The question here is which pressure brings the mean nearest-neighbour distance of Cs2CdSeSO6 (R3m) to 1.9362 Å, with a tolerance of 0.0020 Å. The runs were done with PBEsol in GPAW 26.7.0. Only the settings 0, 1.5, 3 and 4.5 GPa are available for runs.

The first run, at 0 GPa, gives 1.9684 Å.

The current result is too high. We know that pressure usually brings the atoms closer together, so we move to 3 GPa, and the value there is 1.9459 Å.

A straight line through the two latest results hits the target at about 4.3 GPa. The closest setting is 4.5 GPa, with a result of 1.9367 Å.

This result is close enough to 1.9362 Å, so we stop here.